**Which pressure gives HfPbSO2 (P4/mmm) the wanted lattice parameter c**

The question here is which pressure brings the lattice parameter c of HfPbSO2 (P4/mmm) to 5.126 Å, within 0.010 Å. I ran PBE in the unnamed plane-wave code to find it. The available runs cover 0, 3, 6 and 12 GPa and nothing in between.

Starting at 6 GPa, I obtain 5.066 Å.

With the value too low, I used what is known from physics: pressure usually shortens the lattice parameters. That pointed me to 0 GPa, and the run gave 5.201 Å.

A linear estimate gives about 3.3 GPa. The nearest available setting is 3 GPa, and there the value is 5.128 Å.

This result meets the target within the tolerance, and three runs were enough.